Ba4NbInO8 (C2/m): the pressure that gives a chosen minimum direct gap

The minimum direct gap of Ba4NbInO8 (C2/m) should reach 4.75 eV within 0.01 eV. The pressure is varied to find the point. Method: GLLB-SC, program: GPAW. Relaxation of the structures preceded these runs and used r2SCAN. Calculations can be done for 0, 3, 6 and 12 GPa and for no other settings.

The search starts at 0 GPa, which gives 4.82 eV. An extreme setting was used for the first run. The value it gave was too high. The search can only move one way from there. 6 GPa came next. It gave 4.70 eV. The last two points on a straight line give about 3.5 GPa for the target. The run goes to 3 GPa, the nearest option, and gives 4.75 eV. This lies within the tolerance. The search ends.